Which of 11 crystals that contain neodymium reaches a density of states near the Fermi level of 5.59 states/eV per atom, within 0.20 states/eV per atom? We answer by computing candidates in turn with WC in FLEUR. All structures had been relaxed with PBEsol before these calculations. The mean atomic mass is already known for every candidate, as listed below.

| candidate | structure | mean atomic mass (u) |
|---|---|---|
| NdMnO3 | cubic perovskite | 49 |
| CsNdTe2 | R-3m | 133 |
| NdPd2Si2 | I4/mmm | 83 |
| KNdTe2 | R-3m | 110 |
| NdAuPb | P-3m1 | 183 |
| NdCrO3 | cubic perovskite | 49 |
| NdAuPb | P6_3/mmc | 183 |
| NdTlTe2 | R-3m | 151 |
| NdAuPb | P6_3mc | 183 |
| RbNdTe2 | R-3m | 121 |
| Li3Nd2Ag | R-3m | 70 |

The choice of candidates follows a trend in earlier results for crystals that contain neodymium. There, a higher mean atomic mass mostly comes with a higher density of states near the Fermi level. We start with RbNdTe2, which gives 4.00 states/eV per atom. The result is too low. We therefore pick a crystal with a higher mean atomic mass: NdAuPb (P-3m1), at 183 u. It gives 5.50 states/eV per atom. NdAuPb (P-3m1) meets the target with 5.50 states/eV per atom. The search took two runs.